# Search among films with (100) faces for a target ionisation energy

Among 13 films with (100) faces, a crystal with an ionisation energy of 4.2 eV, within 0.1 eV, is sought. Calculations with PBEsol in the unnamed plane-wave code are carried out for one candidate after another.

Values of the band gap from earlier calculations are given below for all candidates.

| candidate | crystal structure | film | band gap (eV) |
|---|---|---|---|
| Ga5Sb3AsP(100) | – | 8 Å, P at the surface | 0.8 |
| WO3(100) | P4/ncc | 10.5 Å | 1.5 |
| Al2CuAgTe4(100) | I-42m | 15.2 Å | 0.5 |
| Li3PS4(100) | I-42m | 11.1 Å | 2.2 |
| CdCu2SiTe4(100) | I-42m | 15.2 Å | 0.6 |
| Ga5Sb3As2(100) | Imm2 | 8.4 Å | 0.7 |
| Cd5Te3Se2(100) | I-4m2 | 9.0 Å | 1.2 |
| SiGeO4(100) | Pmn2_1 | 8.3 Å | 1.2 |
| Al2GaInN4(100) | I-4 | 11.4 Å | 0.3 |
| Sr3SiO(100) | Pnma | 10.6 Å | 0.1 |
| AlIn2Cu3O6(100) | C2/m | 5.1 Å | 1.1 |
| TeO2(100) | P4_12_12 | 7.3 Å | 2.9 |
| Zn4TeSe2S(100) | I-42m | 8.5 Å | 0.5 |

For films with (100) faces, earlier results indicate that the band gap and the ionisation energy mostly rise together. Candidates were therefore chosen on this basis.

The first candidate is CdCu2SiTe4(100), and its ionisation energy comes out as 5.2 eV.

A crystal with a smaller band gap is required, as the last value is too high. Sr3SiO(100), whose band gap is 0.1 eV, yields 1.9 eV.

Since the value is too low, a candidate with a larger band gap is chosen. Al2CuAgTe4(100) (0.5 eV) gives 5.0 eV.

With the result too high, Al2GaInN4(100) is taken next, as its band gap of 0.3 eV is smaller. It gives 4.8 eV.

Outcome of the search: no match found. The interval from 0.1 eV to 0.3 eV in band gap was pointed to by the data and by the selection rule, and no untried candidate is located there. The closest value, 4.8 eV, belongs to Al2GaInN4(100).